A search was made among 12 crystals of space group Pm that contain sulfur for a density of 2.6 g/cm³, within 0.1 g/cm³, with each candidate calculated in turn using rVV10 in the unnamed plane-wave code. The following table gives the mean atomic mass of each candidate, which was known before the search began.

<table>
<tr><th>candidate</th><th>mean atomic mass (u)</th></tr>
<tr><td>Pt2SeSO2</td><td>89</td></tr>
<tr><td>Ge4Se3S</td><td>70</td></tr>
<tr><td>Ag2C2SN2O</td><td>39</td></tr>
<tr><td>Sn4Te3Se4S</td><td>100</td></tr>
<tr><td>Al4Si4TeS3</td><td>37</td></tr>
<tr><td>Ge7SnSe7S</td><td>76</td></tr>
<tr><td>In2Bi2Te3S3</td><td>113</td></tr>
<tr><td>NbSO</td><td>47</td></tr>
<tr><td>Al2Bi2Te3S3</td><td>95</td></tr>
<tr><td>Ge4Te3S</td><td>88</td></tr>
<tr><td>Mn2Ge2TeSe2S</td><td>72</td></tr>
<tr><td>Ga2Bi2Te3S3</td><td>104</td></tr>
</table>

For crystals of space group Pm that contain sulfur, previous results indicated that the mean atomic mass and the density mostly rose together, those with a higher mean atomic mass having a higher density. This informed the selection. The first candidate was Ga2Bi2Te3S3, whose density came out as 6.2 g/cm³. To lower the result, a candidate with a lower mean atomic mass was selected, namely NbSO (47 u). It gave 4.6 g/cm³. As the value exceeded the target, the next candidate was Al4Si4TeS3, whose mean atomic mass was lower at 37 u. The result was 2.6 g/cm³. This crystal matched the target of 2.6 g/cm³, and the search ended after three runs.